The task was to find the pressure that brought the lattice parameter a of GaAs (zinc blende) to 5.6270 Å, within 0.0020 Å. Calculations were done with PBEsol in VASP. Only the settings 0, 0.5, 1, 1.5 and 2 GPa were accessible to the calculations.

At 1 GPa, the first result was 5.6350 Å. So far the value had been too high. As pressure usually shortens the lattice parameters, the search continued at 2 GPa, where the result was 5.6105 Å. A straight line through the last two runs reached the target at about 1.33 GPa. The nearest available setting was 1.5 GPa, which gave 5.6226 Å. No setting met the tolerance. The target of 5.6270 Å lay between the results for 1 GPa and 1.5 GPa, which are neighbouring settings, but neither was close enough. The closest was 1.5 GPa, at 5.6226 Å, and a straight line between the two results reached the target at about 1.32 GPa.